Using biaxial strain in the (010) plane to steer LiC (Immm) toward a chosen volume per atom

Target: a volume per atom of 11.548 Å³ for LiC (Immm), with a tolerance of 0.030 Å³. The setting to vary is the biaxial strain in the (010) plane, and the calculations use PBEsol+D3(BJ) in SIESTA. We can only run the calculations at 0, +1, +2 and +3 %.

The search opens with a run at 0 %, which gives 10.908 Å³.

Our value is too low, and stretching a crystal usually gives it more volume. The search therefore moves to +2 %, where we get 11.321 Å³.

A straight line through the last two runs reaches the target at about +3.1 %. The nearest available setting is +3 %, which gives 11.531 Å³.

That result is close enough to the target of 11.548 Å³, and we stop after three runs.